# Picking out one of the crystals of three elements by its formation energy

Which of 9 crystals of three elements has a formation energy of -2.9883 eV/atom, within 0.0600 eV/atom? We calculate the formation energy with r2SCAN in VASP, one candidate at a time.

The table lists the mean atomic mass of each candidate, which we already know.

```
candidate,structure,mean atomic mass (u)
MgBe4Au3,R3,81.41
NiSiGe,P4/nmm,53.14
NiAu2Sn,Heusler,142.84
SiGe3Sn6,Pm,95.82
ZrNb2N3,P2/m,53.18
Ta3Nb2C5,I4/mmm,78.87
Sr2AlO4,I4/mmm,38.03
Nb4AsN3,C2,61.07
HfCrN2,P-3m1,64.62
```

Among crystals of three elements, a higher mean atomic mass mostly goes with a higher formation energy, according to earlier results. This guides our next pick. For ZrNb2N3, our first candidate, the formation energy is -1.4314 eV/atom. We need a lower value, so we choose Sr2AlO4, with a lower mean atomic mass of 38.03 u. Its result is -2.9480 eV/atom. So this is the crystal we want. The search takes two runs in total.